Candidate search for a given Young's modulus among crystals of space group P2 that contain oxygen

The question is which of 15 crystals of space group P2 that contain oxygen reaches a Young's modulus of 127 GPa within 6 GPa. Calculations with MACE-MPA-0+D3(BJ) in MACE address one candidate at a time.

For each candidate, the volume per atom is already available from earlier calculations. Values are listed below.

| candidate | volume per atom (Å³) |
|---|---|
| HfSi2SnO8 | 11.07 |
| K3Na3Sb2O8 | 14.81 |
| Hf2TiSnO8 | 13.38 |
| Y2TaNbO8 | 12.45 |
| LuYTa2O8 | 12.12 |
| Y2TaSbO8 | 12.63 |
| K5NaSb2O8 | 16.07 |
| LuScTa2O8 | 12.09 |
| YScTa2O8 | 12.33 |
| La2TaNbO8 | 13.81 |
| Hg4TeSO8 | 18.79 |
| TaNbAl2O8 | 10.22 |
| KNa5Sb2O8 | 12.89 |
| Lu2TaNbO8 | 11.79 |
| ScTa2InO8 | 12.03 |

For crystals of space group P2 that contain oxygen, earlier results indicate that Young's moduli mostly fall as volumes per atom rise. Candidates are chosen accordingly. Candidate 1, Lu2TaNbO8: Young's modulus 170 GPa. Above target. Hf2TiSnO8, whose volume per atom is larger at 13.38 Å³, gives 127 GPa. This crystal satisfies the search for 127 GPa. Total: two runs.